At which biaxial strain in the (001) plane does the density of In2O3 (Ia-3) come to 7.11 g/cm³, within 0.02 g/cm³? The question is addressed by calculations with PET-OMAD-S, carried out in UPET. Runs can be carried out at -3, -2, -1 and 0 %, and at no other settings.

Starting at −3 %, the calculation returns 7.24 g/cm³.

Given that stretching a crystal usually lowers its density, and that the present value is too high, the setting −2 % follows. Its result is 7.16 g/cm³.

The last two runs, joined by a straight line, point to roughly −1.4 %. Since −1 % is the nearest setting available, it is calculated next and gives 7.08 g/cm³.

The target 7.11 g/cm³ falls between the results for −2 % and −1 %, which are adjacent settings. Both miss the tolerance. Closest: −1 %, at 7.08 g/cm³. A straight line between the two results crosses the target near −1.4 %.